This workflow looks for the thickness of a film with (10-10) faces that brings the band gap of CdS (wurtzite) to 1.870 eV, with a tolerance of 0.030 eV. The calculations use r2SCAN in VASP 6.6.1. The set of settings for which runs can be carried out is fixed to 3.6, 7.1, 10.7 and 14.3 Å.

A first run is made at 3.6 Å. It gives 2.394 eV. With the first run at the edge of the available settings already too high, the search can only continue in one direction. It proceeds to 7.1 Å, where the result is 2.018 eV. Since the result moved toward the target but fell short, the next setting is 10.7 Å, further in the same direction. It gives 1.866 eV. This result is within the tolerance, so the search ends here.